Selecting from crystals that contain antimony by Young's modulus

Sought is the one among 9 crystals that contain antimony whose Young's modulus equals 55 GPa within 2 GPa. Each candidate is calculated in turn with optB88-vdW using SIESTA.

From earlier calculations, the volume per atom of every candidate is already known, as listed below.

| candidate | structure | volume per atom (Å³) |
|---|---|---|
| LiMgSb | P4/nmm | 22.104 |
| InBSbP | R3m | 22.783 |
| Al3Sb2As | I-4m2 | 28.329 |
| ScSb | rock salt | 25.426 |
| AlSb | zinc blende | 30.648 |
| GaInSbP | R3m | 28.529 |
| Al3BiSb2 | I-4m2 | 31.643 |
| In4Sb3P | P-43m | 34.005 |
| K2SrSb2O7 | I4/mmm | 14.943 |

In earlier results for crystals that contain antimony, those with a larger volume per atom were mostly the ones with a lower Young's modulus. This is used to pick the next candidate.

For AlSb, the first candidate, the result is 72 GPa.

The next candidate, In4Sb3P, has a larger volume per atom (34.005 Å³), as the last result was too high. It gives 52 GPa.

Linear estimate from the last two results: a volume per atom of about 33.501 Å³. Nearest among those left is Al3BiSb2 with 31.643 Å³. Its result is 67 GPa.

In total, three runs were made. The results of those runs and the rule used to choose candidates suggest that the wanted crystal should have a volume per atom from 31.643 Å³ to 34.005 Å³. No candidate left untried lies in that range. The closest result was 52 GPa, for In4Sb3P.